At which biaxial strain in the (010) plane does the strain normal to the plane of Ge11Sn5 (Pmm2) reach 1.09 %, within 0.10 %? I answer this with PBEsol calculations in the unnamed code. The available settings are -1.5, -0.75, +0.75 and +1.5 %, and I have no runs between them.

Starting at -0.75 %, I get 0.50 %. So far the result is too low, and a crystal that is stretched in a plane usually gets thinner across it. I therefore tried -1.5 % next and got 1.04 %. This falls within the tolerance, so I ended the search.